For LaHg (CsCl type), the biaxial strain in the (001) plane is varied until the volume per atom is within 0.030 Å³ of 29.672 Å³. The runs use r2SCAN in the unnamed code. Only the following settings can be computed: -1.5, 0, +1.5 and +3 %.

The initial run is at +1.5 %. It gives 29.918 Å³. So far the result is too high. It is known that stretching a crystal usually gives it more volume. This points to 0 % as the next setting, and it gives 29.690 Å³. This run is within the tolerance. No further settings are tried.